At what biaxial strain in the (001) plane does the strain normal to the plane of KLaSn2O6 (I-42m) reach 0.8 %, within 0.1 %? Calculations with r2SCAN in VASP answer the question. The calculations could be run only at -2, -1, +1 and +2 %.

A first run at −2 % returns 1.6 %. The result is too high. Basic physics says that a crystal that is stretched in a plane usually gets thinner across it. This makes +1 % the sensible next setting. It returns −0.7 %. A straight line through the last two runs reaches the target at about −1.0 %. The nearest available setting is −1 %, which gives 0.8 %. It lies within the tolerance of the target. No further run is needed.